Calculations with TPSS in VASP 6.6.1, made for one candidate at a time, are used to identify which of 9 films with (010) faces has an electron affinity of 4.444 eV, within 0.100 eV. For the relaxation of the structures, which was done first, r2SCAN was used.

Each candidate's band gap, from earlier calculations, appears in the table below.

```
candidate,crystal structure,film,band gap (eV)
Li5AlO4(010),Pmmn,6.4 Å,3.294
MgZn2Se3(010),Imm2,6.1 Å,2.380
GeSnO4(010),Cmmm,13.3 Å,1.248
In3SbAsP(010),Imm2,6.6 Å,0.244
RbK2Cl3(010),Immm,6.4 Å,5.162
Pb5Se2S3(010),Immm,12.2 Å,1.318
Cd2TeSe(010),Pmn2_1,8.9 Å,1.488
Cd3SeS2(010),Imm2,18.8 Å,1.310
CaLiN(010),Pnma,7.3 Å,0.816
```

Guided by earlier results for films with (010) faces, in which a larger band gap mostly came with a smaller electron affinity, the search picks its candidates accordingly.

Calculation begins with GeSnO4(010), which gives 6.196 eV.

The value is above the target. Moving to a larger band gap, the search turns to MgZn2Se3(010) (2.380 eV), which gives 3.756 eV.

From a straight line through the two latest points, a band gap of about 2.061 eV is expected to meet the target. Next comes Cd2TeSe(010), whose band gap of 1.488 eV is the closest available, with a result of 4.009 eV.

Too low a result leads to Cd3SeS2(010), a candidate with a smaller band gap (1.310 eV). The calculation gives 4.472 eV.

In total four runs were needed to find the crystal that was looked for.